Target elastic constant C12 within crystals with the Heusler structure

Sought among 12 crystals with the Heusler structure: an elastic constant C12 of 53.5 GPa, within 4.0 GPa. Candidates are calculated one at a time with PET-OMAD-S in UPET. Earlier calculations give the volume per atom of each candidate:

```
candidate  volume per atom (Å³)
Ga2RhRu                  13.297
MgZnPd2                  14.470
YAu2Sn                   20.759
LiCu2Ge                  12.218
MgInSn2                  24.796
Li2AgSn                  16.408
ZrZnIr2                  15.359
Ga2IrRu                  13.492
AlGaCo2                  11.332
ScInCu2                  15.749
LiIn2Rh                  16.567
Ga2CoRu                  12.445
```

Among crystals with the Heusler structure, those with a larger volume per atom have mostly had a lower elastic constant C12 in earlier results, which guides the search.

First candidate: YAu2Sn, 93.8 GPa. Above the target, so a larger volume per atom is tried next. MgInSn2, at 24.796 Å³, gives 52.7 GPa. This crystal is the one looked for, and the search ends here.